Goal: the pressure at which the minimum direct gap of ScZnInO4 (R3m) reaches 2.06 eV, within 0.02 eV. Calculations use LDA in VASP. The choice is limited to 0, 4, 8 and 12 GPa. Runs at other settings are not possible.

Run 1, at 8 GPa: 2.09 eV. This is too high. One run does not show which way to go, so a second run is made at 12 GPa. It gives 2.17 eV.

The change was in the wrong direction. A run at 4 GPa, on the other side, gives 2.01 eV. No setting reaches the target of 2.06 eV. The neighbouring settings 4 GPa and 8 GPa give results on either side of it. Neither result is within the tolerance. The closer one is 8 GPa, with 2.09 eV. A straight line between the two results reaches the target at about 6.5 GPa.